Which biaxial strain in the (001) plane gives Ba2LaAg5S6 (C2/m) a band gap of 1.27 eV, to within 0.01 eV? Calculations with PBEsol in VASP are used to find out. Consider only -2.4, -1.2, 0, +1.2 and +2.4 %, since runs at any other setting are not possible here.

Start with 0 %. The result is 1.21 eV.
This is too low. One run does not show which direction raises the value, so a second run is made at +2.4 %. It gives 1.34 eV.
A linear estimate based on the last two runs gives about +1.1 %. At +1.2 %, the nearest available setting, the result is 1.27 eV.
The value is accepted. In total, three runs were made.